The search looked for a maximum zone-centre phonon frequency without LO shift of 214.5 cm⁻¹, within 20.0 cm⁻¹, among 8 crystals of space group C2. Each candidate was calculated in turn in UPET 0.3.1 at the PET-OMAD-S+D3(BJ) level.

Values of bulk modulus from earlier calculations were available for all candidates and are given below.

```
candidate       bulk modulus (GPa)
Al2Cu2SeS3                      90
Zr3Si3N8                       173
In2Cu2SeS3                      76
Zn2Cd2Te3Se                     52
Ga2Cu2SeS3                      86
Al3InAs2N2                     115
Hf3Si3N8                       181
Al2In4B2Sb3As5                  67
```

Among crystals of space group C2, a higher bulk modulus had mostly gone with a higher maximum zone-centre phonon frequency without LO shift in earlier results. The choice was guided by this.

The first candidate was Zr3Si3N8, whose maximum zone-centre phonon frequency without LO shift came out as 932.3 cm⁻¹. The value lay above the target, so Zn2Cd2Te3Se, with a lower bulk modulus (52 GPa), followed. It gave 218.4 cm⁻¹. The search ended here, since this was the crystal that had been sought.